Searching films with (110) faces for a given electron affinity

The goal is to find, among 8 films with (110) faces, a crystal whose electron affinity is 4.57 eV to within 0.20 eV. The electron affinity was computed with LAK in VASP 6.6.1, candidate by candidate. Before these calculations, the structures had been relaxed with LDA, which is another method. From earlier calculations we already know the band gap of every candidate:

\begin{tabular}{lrrr}
\hline
candidate & crystal structure & film & band gap (eV) \\
\hline
IrSbS(110) & Pmn2\_1 & 12.1 Å & 0.51 \\
RbKNa2H4(110) & – & 10 Å, Rb at the surface & 2.90 \\
PbSe(110) & – & 15 Å, Pb at the surface & 0.54 \\
BeSe(110) & zinc blende & 9.0 Å & 3.02 \\
KNa2TlH4(110) & – & 10 Å, Tl at the surface & 2.04 \\
KNa2AgH4(110) & – & 10 Å, Ag at the surface & 1.75 \\
KNaH2(110) & – & 10 Å, K at the surface & 3.47 \\
ZnGeAs2(110) & – & 8 Å, As at the surface & 0.63 \\
\hline
\end{tabular}

Among films with (110) faces, the earlier data show band gap and electron affinity mostly moving in opposite directions: a larger band gap usually means a smaller electron affinity. The choice of candidates follows that. KNa2TlH4(110) comes first, at 1.51 eV. The value falls short, so the search moves to a smaller band gap. IrSbS(110), with 0.51 eV, comes out at 4.46 eV. This one meets the target of 4.57 eV, so the search ends here after two runs.